### Tuning the minimum direct gap of GaIn6P7 (R3m) by biaxial strain in the (0001) plane

The aim was to find the biaxial strain in the (0001) plane at which GaIn6P7 (R3m) attained a minimum direct gap of 0.997 eV within 0.007 eV. Calculations were performed with r2SCAN in the unnamed plane-wave code. Prior to these calculations, the structures were relaxed with PBEsol. Only the settings -2.4, -1.6, -0.8 and 0 % were available for the calculations.

The search began at 0 %, which gave 0.897 eV. Since the opening run at an outermost setting fell short of the target, the search continued on the one remaining side, with −0.8 %, which yielded 0.951 eV.

A straight line through the last two runs reached the target at about −1.48 %. The nearest available setting, −1.6 %, gave 0.999 eV. This met the target of 0.997 eV within the tolerance, completing the search after three runs.